The question was at which pressure the lattice parameter b of Cd4SiSnO8 (P2/m) reaches 3.0571 Å, within 0.0020 Å. It was answered by calculations with r2SCAN in VASP 6.6.1. Runs can only be carried out at the following settings: 0, 1.5, 3, 4.5 and 6 GPa.

The first run, at 1.5 GPa, gave 3.0665 Å. So far the value is too high. The next setting, 4.5 GPa, was picked on the side indicated by the fact that pressure usually shortens the lattice parameters, and it gave 3.0484 Å. The last two runs, joined by a straight line, reach the target at about 3.1 GPa. The run at 3 GPa, the nearest available setting, gave 3.0572 Å. The tolerance is met by this value, so the search was concluded.

A complete list of the runs is given below, in chronological order.

| pressure (GPa) | b (Å) |
|---|---|
| 1.5 | 3.0665 |
| 4.5 | 3.0484 |
| 3 | 3.0572 |